This section determines the thickness of a film with (110) faces that brings the work function of ZnCu (CsCl type) to 4.531 eV within 0.006 eV. The calculations use PBEsol in SIESTA. We can run the calculation only at 6.2, 8.2, 10.3 and 12.4 Å.

We start the search at 6.2 Å, which gives 4.402 eV.

The search begins at one end of the available settings. The result lies below the target, which points the search inward. The run with 10.3 Å follows and gives 4.486 eV.

We continue in the same direction, since the last step does not go far enough, and run at 12.4 Å. This gives 4.528 eV.

The value falls within the tolerance, which concludes the search.